Which shear strain between [1-100] and [11-20] gives LuF3 (P-3m1) the mean nearest-neighbour distance I wanted

Here the goal is a mean nearest-neighbour distance of 2.189 Å for LuF3 (P-3m1), to within 0.001 Å, by adjusting the shear strain between [1-100] and [11-20]. I did the calculations with PBEsol+D3(BJ) in SIESTA 5.4.2. I can only run the calculations at 0, +1.5, +3 and +4.5 %, so the answer has to come from one of those settings.

I started at 0 % and got 2.196 Å.

With the first run placed at one end of the range of settings and its result too high, all remaining candidates lie on a single side. Among them, +1.5 % comes next, and it gives 2.189 Å. Since this is within the tolerance, I ended the search here.